The question is at which biaxial strain in the (001) plane the density of states near the Fermi level of Fe2Co2N (P4/mmm) equals 0.648 states/eV per atom, to within 0.008 states/eV per atom. It is answered by LAK calculations carried out in VASP 6.6.1. Prior to these calculations, all structures were relaxed with PBE. Runs are available only at the following settings: -3.6, -2.4, -1.2 and 0 %.

At 0 %, the calculated value is 0.485 states/eV per atom. The initial run, at the outermost available setting, gave a value that is too low. One side of the range is left. -1.2 % is tried next and yields 0.530 states/eV per atom. The last two results, joined by a straight line, put the target near -4.3 %. The run is made at -3.6 %, the closest available setting, and gives 0.648 states/eV per atom. This value lies within the tolerance around the target of 0.648 states/eV per atom, so the search stops here.